## Finding the strain along [001] under uniaxial stress at which Hf2Sn2SeS7 (Cm) reaches a target band gap

The question addressed here is which strain along [001] under uniaxial stress brings the band gap of Hf2Sn2SeS7 (Cm) to 0.46 eV, to within 0.01 eV, and it is answered by a series of r2SCAN calculations with VASP 6.6.1. Only the settings 0, +1, +2 and +3 % are admissible in the runs, which means that the search proceeds over these values alone.

The first run, at +3 %, gives 0.37 eV. With the first run placed at the outermost setting and its result below the target, every remaining candidate lies on one side. The next step is +2 %, and it gives 0.46 eV. That is close enough to the target, so the search stops at this point, having taken two runs.